Among 9 crystals that contain oxygen, one with an effective hole mass of 0.9 mₑ is sought, within 0.1 mₑ. The candidates are calculated one by one with PBE in the unnamed code.

Previously calculated values of the band gap are shown below. Each row is one candidate.

\begin{tabular}{lrr}
\hline
candidate & structure & band gap (eV) \\
\hline
Zr2Sn3O10 & Cmmm & 2.2 \\
Na2Nb2S3O3 & R3 & 1.1 \\
Si2GeCO8 & C2 & 4.5 \\
Mg2Zn3CdO6 & C2 & 1.1 \\
Lu2AlGaO6 & R3 & 4.1 \\
BaSrZrTiO6 & F-43m & 2.4 \\
Mg3CdO4 & P3m1 & 1.3 \\
HfTi3O8 & C2/m & 1.9 \\
ZrSiO4 & P2\_1 & 2.4 \\
\hline
\end{tabular}

For crystals that contain oxygen, earlier data link band gap and effective hole mass. A larger band gap mostly comes with a larger effective hole mass. The search follows this link.

The search starts with Zr2Sn3O10. The result is 1.8 mₑ.

The last result is too high. A smaller band gap should help, so Na2Nb2S3O3 (1.1 eV) is calculated. It gives 0.9 mₑ.

The result is within the tolerance of the target. This crystal is the answer, found after two runs.